The question here is which shear strain between [110] and [001] brings the minimum direct gap of SiC (zinc blende) to 5.06 eV within 0.01 eV, and we address it with AK13 in VASP. Before these calculations, the structures had been relaxed with r2SCAN. Only the settings 0, +0.75, +1.5 and +2.25 % were available for the calculations, and any answer must be drawn from them.

The search opens with a run at 0 %, which gives 5.21 eV. With the first run at a limit of the range and its value too high, the search could move in one direction only. It turned next to +0.75 %, and the result was 5.16 eV.

The straight line through the two latest points crosses the target at about +2.25 %, and the nearest available setting, +2.25 %, yields 5.06 eV. That is close enough to the target of 5.06 eV, and the search is complete after three runs.